The question: at which biaxial strain in the (0001) plane does the band gap of Ga3InTe2Se2 (P3m1) reach 0.335 eV, within 0.030 eV? Calculations with r2SCAN+rVV10 in VASP answer it. The crystal structures were relaxed beforehand with PBE+D3(BJ). Runs are available only at -1, 0, +1 and +2 %.

First run: at 0 %, the result is 0.642 eV. Too high so far. We cannot yet tell which way to move. The second run, at +1 %, yields 0.465 eV. A linear estimate from the last two runs points to about +1.7 %. The closest setting we can use is +2 %. The result there is 0.320 eV. That result is close enough to the target of 0.335 eV. The search stops here.